Using PBE in CP2K, we calculate the effective hole mass of 10 crystals of space group Cm that contain sulfur one by one until one reaches 0.71 mₑ, within 0.04 mₑ. For each candidate, the band gap is already known from previous calculations:

\begin{tabular}{lr}
\hline
candidate & band gap (eV) \\
\hline
Nb2B2SO7 & 0.896 \\
Pb6Te2Se3S & 0.342 \\
SrSiGe2S5 & 0.878 \\
Pb2SeS & 0.321 \\
Zr4SN4O & 2.006 \\
Si4SN4O & 4.529 \\
Cd5Se2S3 & 0.726 \\
TiSiSN2 & 1.252 \\
Cd2SeS & 0.727 \\
MgZn5S6 & 2.143 \\
\hline
\end{tabular}

To choose among the candidates, we use what earlier results for crystals of space group Cm that contain sulfur show: a larger band gap mostly comes with a larger effective hole mass. The first candidate is Cd2SeS, with an effective hole mass of 0.25 mₑ. Since the result lies below the target, we turn to a crystal with a larger band gap. This is Zr4SN4O, at 2.006 eV, and it gives 0.79 mₑ. Because this is too high, we try TiSiSN2, which has a smaller band gap (1.252 eV), and obtain 1.15 mₑ. The result for TiSiSN2 moved away from the target, against the rule of thumb, so the band gap is not all that counts. The search continues. Since the result lies above the target, we turn to a crystal with a smaller band gap. This is SrSiGe2S5, at 0.878 eV, and it gives 0.73 mₑ. That is within the tolerance of the target, and this crystal is the one we wanted.